Using PBE in CP2K, we calculate the maximum atomic spin moment of one candidate at a time, looking among 11 films that contain platinum for one that gives 3.24 μB within 0.06 μB. The structures used here were relaxed beforehand with PBEsol, another method. Earlier calculations give the density of states near the Fermi level for every candidate, as shown in the following table.

\begin{tabular}{lrrr}
\hline
candidate & crystal structure & film & DOS within 0.2 eV of the Fermi level (states/eV per atom) \\
\hline
Fe2PdPt(110) & Pmmm & 6.5 Å & 0.8 \\
FePt(110) & P4/mmm & 3.8 Å & 0.9 \\
FeNi3Pt(100) & – & 7 Å, Pt at the surface & 1.1 \\
Fe2NiPt(110) & Pmmm & 6.4 Å & 0.8 \\
Ni2Pt(001) & – & 10 Å, Pt at the surface & 2.4 \\
MnPtSb(110) & half-Heusler & 10.9 Å & 0.4 \\
Fe3Ni2Pt3(111) & – & 8 Å, Pt at the surface & 0.8 \\
Fe2Pt3Si(110) & – & 11 Å, Si at the surface & 0.5 \\
Fe3Pt(111) & Cu3Au type & 6.4 Å & 1.2 \\
CrPtSb2(10-10) & P-3m1 & 3.6 Å & 0.6 \\
Mn2PtIr(001) & C2/m & 4.3 Å & 1.1 \\
\hline
\end{tabular}

A useful pattern from earlier results: among films that contain platinum, a higher density of states near the Fermi level mostly comes with a smaller maximum atomic spin moment. We will use this as a guide.

1. Starting with FeNi3Pt(100), we get a maximum atomic spin moment of 2.68 μB.
2. To bring the value up toward the target, we try Fe2PdPt(110), with a lower density of states near the Fermi level of 0.8 states/eV per atom. The result is 3.20 μB.

This crystal matches the target closely enough, and the search is complete.